## Lattice parameter c of NbV2C3 (P-3m1) as a function of share of C replaced by B

We search for the share of C replaced by B that brings the lattice parameter c of NbV2C3 (P-3m1) to 7.559 Å within 0.004 Å, using PBE in VASP. The available runs cover 0, 33.3, 66.7 and 100 % and no settings in between.

A first calculation at 33.3 % returns 7.448 Å.
Too low. Since one point does not fix the direction, a second run at 100 % follows and yields 7.557 Å.
That result meets the tolerance, and the search ends after two runs.